Calculations with PBEsol in VASP are used to find the strain along [0001] under uniaxial stress that brings the mean nearest-neighbour distance of TaNbCN (R-3m) to 2.1852 Å within 0.0005 Å. Calculations are available only at the following settings: 0, +1.2, +2.4 and +3.6 %.

The starting point is 0 %. The result there is 2.1838 Å.

At this stage the result is too low. It is known that stretching a crystal usually moves its atoms apart. The search therefore moves to +1.2 %, where the value is 2.1864 Å.

The target of 2.1852 Å lies between the results for the neighbouring settings 0 % and +1.2 %, but neither result is within the tolerance. The closest is +1.2 %, with 2.1864 Å. A straight line between the two results reaches the target at about +0.6 %.